We look among 9 crystals that contain cobalt for one whose Debye temperature equals 495.49 K to within 6.00 K. Each candidate in turn receives a PBEsol calculation in VASP 6.6.1. For each candidate, the volume per atom is already known from previous calculations. The table collects these values.

```
candidate   structure  volume per atom (Å³)
MnFeCo           I4mm                10.914
Co3Mo      Cu3Au type                11.089
Al4Co3Os        Im-3m                11.945
TiTaCoRu         Pmmm                14.225
CoRh             Cmcm                12.173
Al5CoNi4       P4/mmm                11.635
Al2CoCu       Heusler                12.041
Co3Au      Cu3Au type                12.075
TaCo2Ru        P4/mmm                12.520
```

The choice of the next candidate follows a trend seen in earlier results for crystals that contain cobalt: a larger volume per atom mostly comes with a lower Debye temperature. For Al4Co3Os, our first candidate, the calculation yields 578.97 K. Too high a value calls for a larger volume per atom. With 12.520 Å³, TaCo2Ru fits, and its calculation yields 465.32 K. From a linear estimate through the last two points, the target requires a volume per atom near 12.367 Å³. The nearest remaining candidate is CoRh, at 12.173 Å³, which gives 442.57 K. Contrary to the rule of thumb, CoRh takes us further from the target. The volume per atom alone does not decide the outcome, and the search goes on. Since the result falls short of the target, the next candidate has a smaller volume per atom. We take Al2CoCu (12.041 Å³) and find 494.73 K. With this crystal the search reaches its goal. It takes four runs in all.